Which of the crystals that contain gallium has the wanted minimum direct gap?

The goal here is to find, among 9 crystals that contain gallium, a crystal with a minimum direct gap of 2.87 eV, within 0.08 eV. Each candidate is calculated separately with TM in VASP 6.6.1. Note the two steps: the structures were relaxed with HSE06, and the properties were calculated afterwards with a different method. For every candidate, the mean atomic mass is already known. It is given in the following table.

| candidate | mean atomic mass (u) |
|---|---|
| GaAlAs2 (P3m1) | 61.64 |
| NbGaO4 (P2/c) | 37.77 |
| SrAlGaS4 (P4/nbm) | 44.65 |
| Al4GaAsP4 (Cm) | 37.65 |
| Ga2O3 (Pbcn) | 37.49 |
| GaAlSb2 (P3m1) | 85.06 |
| GaBiTeO6 (P312) | 55.81 |
| GaAlP2 (P3m1) | 39.66 |
| AlGaTeS2 (Pmm2) | 57.69 |

For crystals that contain gallium, a higher mean atomic mass has mostly gone together with a smaller minimum direct gap in earlier results, and this helps us decide which candidate to try.

We begin with Al4GaAsP4. Its minimum direct gap comes out as 1.85 eV.

The value lies below the target. We therefore choose a crystal with a lower mean atomic mass, namely Ga2O3 (37.49 u), which gives 2.85 eV.

The search ends here, as this crystal matches what we were looking for.